Using LDA in SIESTA 5.4.2, we look for the biaxial strain in the (0001) plane at which PdSb (NiAs type) reaches a Fermi velocity of 7.84 ×10⁵ m/s, allowing 0.04 ×10⁵ m/s either way. Only a fixed set of settings is available for runs, namely 0, +1, +2 and +3 %.

Our first run is at 0 %, with a result of 8.26 ×10⁵ m/s. The first run already used the setting at one end of the range, and the result came out too high. That leaves only the settings on one side, so the next run uses +1 %, which gives 7.86 ×10⁵ m/s. The target of 7.84 ×10⁵ m/s is met within the tolerance, and the search ends here.